Search over share of Zn replaced by Cd for a target product of resistivity and mean free path in Zn (hcp)

For Zn (hcp), we searched for the share of Zn replaced by Cd at which the product of resistivity and mean free path equals 11.4 ×10⁻¹⁶ Ω m² to within 0.2 ×10⁻¹⁶ Ω m², using PBEsol as implemented in VASP. The setting can take only the values 0, 25, 50, 75 and 100 %, and no other values were available for the calculations.

At 100 %, the first calculation yields 12.0 ×10⁻¹⁶ Ω m². Because the first run was made at an extreme setting and its value came out too high, the search can move in one direction only. With 75 %, the result is 11.4 ×10⁻¹⁶ Ω m². This meets the target of 11.4 ×10⁻¹⁶ Ω m²: the run at 75 % gives 11.4 ×10⁻¹⁶ Ω m². The search needed two runs.